Among 12 crystals of two elements, a crystal is sought whose estimated Vickers hardness lies within 0.2 GPa of 5.0 GPa. The estimated Vickers hardness is obtained candidate by candidate from PET-OMat-S calculations in UPET 0.3.1. Earlier calculations give the following values of the mean nearest-neighbour distance for the candidates.

```
candidate    structure  mean nearest-neighbour distance (Å)
SiGe            P6_3mc                                 2.42
Ge4Sn            I-4m2                                 2.56
SiGe              P3m1                                 2.41
Si3Ge5           P-43m                                 2.44
Si2Sn         I4_1/amd                                 2.48
SiSn2             P3m1                                 2.67
GaAs       zinc blende                                 2.49
Si3Ge             Cmcm                                 2.39
Si7C              Amm2                                 2.15
SiGe9             Imm2                                 2.47
Si13Ge             R3m                                 2.37
Si7Ge               Pm                                 2.37
```

Within crystals of two elements, earlier results suggest that the estimated Vickers hardness is mostly lower where the mean nearest-neighbour distance is larger. The candidates are chosen with this in mind.

The first candidate is Si7Ge, whose estimated Vickers hardness comes out as 9.0 GPa.

As the value is too high, the search moved to a larger mean nearest-neighbour distance, taking SiSn2 (2.67 Å). The outcome was 4.0 GPa.

Joining the last two results by a straight line gives a mean nearest-neighbour distance of about 2.61 Å for the target. Among those left, Ge4Sn (2.56 Å) is nearest, and its result was 5.1 GPa.

This crystal is therefore the one sought, and the search is concluded after three runs.